The question is which of 9 crystals of space group R3c has a formation energy of −2.521 eV/atom, to within 0.070 eV/atom. Candidates are calculated one after the other with SevenNet-0+D3(BJ) in SevenNet 0.13.0. Previous calculations have determined the volume per atom of all candidates. The table gives these results.

```
candidate  volume per atom (Å³)
CdTiO3                   11.489
LiTaO3                   10.587
NaTaS3                   21.121
NaNbS3                   21.627
ZrCdO3                   13.290
LiNbS3                   18.847
NaSbS3                   22.632
NaVS3                    19.549
AlGaO3                    9.185
```

In crystals of space group R3c, the formation energy has mostly increased with the volume per atom in earlier results. The search relies on this tendency when choosing candidates. The first candidate is NaVS3. Its formation energy comes out as −0.777 eV/atom. Too high a value calls for a smaller volume per atom. The candidate AlGaO3, with 9.185 Å³, is calculated next and gives −2.538 eV/atom. This is the crystal that was looked for. No further candidate needs to be examined.